We want the biaxial strain in the (001) plane at which Zn2SeS (P-4m2) has a minimum direct gap of 3.502 eV, to within 0.020 eV. The runs below use PBE0@PBE in GPAW. Keep in mind that the geometries come from an earlier relaxation with PBEsol. For this question, the choice is limited to 0, +1.5, +3 and +4.5 %, since those are the only settings at which runs are possible.

A first calculation at +1.5 % returns 3.434 eV. That is too low, and a single run does not tell us which way to move. A second run at 0 % gives 3.511 eV.

This is acceptably close to the target of 3.502 eV, so the search is complete. By interpolation between the runs, the value would hit 3.502 eV exactly at roughly +0.18 %.